The objective was a strain normal to the plane of 0.359 % (tolerance 0.080 %) for MgHf2O5 (Cmcm), adjusted through the biaxial strain in the (010) plane. Runs were done in VASP with PBEsol. Only the settings -1, -0.5, +0.5 and +1 % were available for runs.

Run one was done at +0.5 % and gave -0.401 %.

The last result was too low. The next setting, -0.5 %, was chosen on the side indicated by the fact that a crystal that is stretched in a plane usually gets thinner across it. It gave 0.402 %.

The tolerance was met, and the search ended here.

The runs, interpolated, gave about -0.446 % as the setting for exactly 0.359 %.